The aim was to find which of 11 crystals of space group Pnma has a maximum atomic spin moment of 0.893 μB to within 0.100 μB. Candidates were calculated one after another with VASP at the PBE level. The mean nearest-neighbour distance of each candidate, as known from earlier calculations, is listed in the following table.

| candidate | mean nearest-neighbour distance (Å) |
|---|---|
| LiVAsO5 | 1.7423 |
| VCoSi | 2.3336 |
| TiNiSi | 2.4009 |
| MnB | 1.9825 |
| CoMoB | 2.1789 |
| NbMnP | 2.3926 |
| MgRuO3 | 1.9924 |
| MnO2 | 1.8903 |
| LiCoPO4 | 1.6858 |
| ScNiSi | 2.4822 |
| TiNiGe | 2.4563 |

For crystals of space group Pnma, earlier results indicate that the maximum atomic spin moment is mostly smaller when the mean nearest-neighbour distance is larger. This relation was applied in selecting the candidates.

1. Initially, MgRuO3 was calculated, and its maximum atomic spin moment was found to be 0.091 μB.
2. A crystal with a smaller mean nearest-neighbour distance was required, since the result was too low. For LiVAsO5, with 1.7423 Å, the calculation yielded 0.957 μB.

This crystal matches the target of 0.893 μB within the tolerance and was accordingly taken as the result of the search.